The aim is to find, among 16 crystals of space group I4/m, one with a longitudinal speed of sound of 3.2 km/s, within a tolerance of 0.2 km/s. The calculations use PET-OMat-S in UPET 0.3.1 and are done one candidate at a time. Before the search, we already know the mean atomic mass of each candidate, as listed below.

\begin{tabular}{lr}
\hline
candidate & mean atomic mass (u) \\
\hline
Al2TeSe4 & 71 \\
HfTi4N5 & 44 \\
Sc4GaN5 & 32 \\
Cu4Pd & 72 \\
Ag4TeSe5 & 95 \\
Sc4InN5 & 36 \\
Nb5CN4 & 53 \\
Pt4Mo & 175 \\
Hf5P4C & 103 \\
Hf5CN4 & 96 \\
AlNi4 & 52 \\
Ag4TeS5 & 72 \\
Tl2Te5 & 150 \\
Au4W & 194 \\
Ba2VBiO6 & 63 \\
Sc4AlN5 & 28 \\
\hline
\end{tabular}

For crystals of space group I4/m, earlier results suggest that a higher mean atomic mass usually comes with a lower longitudinal speed of sound, and the search follows this.

1. For the first candidate, Pt4Mo, the longitudinal speed of sound comes out as 4.6 km/s.
2. Since the result exceeds the target, the next choice is Au4W, whose mean atomic mass of 194 u is higher. It yields 3.2 km/s.

This crystal is the one the search was for. It took two runs to find it.